## Screening of crystals that contain rhodium for a chosen density

The task was to identify, among 8 crystals that contain rhodium, a crystal with a density of 13.1 g/cm³ ± 0.3 g/cm³. I calculated candidates one by one using r2SCAN in GPAW.

For every candidate, the mean atomic mass was known beforehand. It is listed below.

| candidate | mean atomic mass (u) |
|---|---|
| Al2RhIr (P4/mmm) | 87.27 |
| LaRh2Ge2 (I4/mmm) | 98.00 |
| K2NaRhF6 (Fm-3m) | 31.81 |
| SrRh2Ge2 (I4/mmm) | 87.74 |
| Al6Cu2Rh (P2/m) | 43.54 |
| Cu2Rh (P-3m1) | 76.67 |
| LiRh (WC type) | 54.92 |
| HfRh3 (Cu3Au type) | 121.81 |

Earlier results for crystals that contain rhodium show that those with a higher mean atomic mass mostly have a higher density. I use this to guide the choice.

I began with K2NaRhF6, whose density I calculated as 3.6 g/cm³. The result is below the target. Next came HfRh3, with a higher mean atomic mass of 121.81 u, which gave 13.3 g/cm³. With this result inside the tolerance, I have found the crystal, after two runs.